## Search among crystals that contain gold for a given density

The question is which of 14 crystals that contain gold reaches a density of 19.1 g/cm³, within 0.4 g/cm³. Each candidate is calculated in turn, with optB88-vdW in VASP 6.6.1.

The candidates, with their known mean atomic mass:

| candidate | mean atomic mass (u) |
|---|---|
| Au5Pt3 (R-3m) | 196.26 |
| Au2S (Pn-3m) | 142.00 |
| InAuSe2 (P3m1) | 117.43 |
| Al2Au (antifluorite) | 83.64 |
| Al2CuAu (P3m1) | 78.62 |
| GaAuSe2 (P3m1) | 106.16 |
| KAuBr2 (P-3m1) | 98.97 |
| CuAu3 (Cu3Au type) | 163.61 |
| Ca2AuAs (Heusler) | 88.01 |
| CuAuSn8 (C222) | 121.02 |
| BeAu2SnS4 (I-4) | 81.24 |
| LaAu2B2 (I4/mmm) | 110.89 |
| AgAu (P4/mmm) | 152.42 |
| Ga2Au (antifluorite) | 112.14 |

Guide for the search: in earlier results for crystals that contain gold, the density is mostly higher where the mean atomic mass is higher.

Start with CuAu3. The run gives 16.4 g/cm³.

Too low. So the next candidate has a higher mean atomic mass. This is Au5Pt3, at 196.26 u. Result: 19.1 g/cm³.

It meets the target of 19.1 g/cm³ within the tolerance. The search stops after two runs.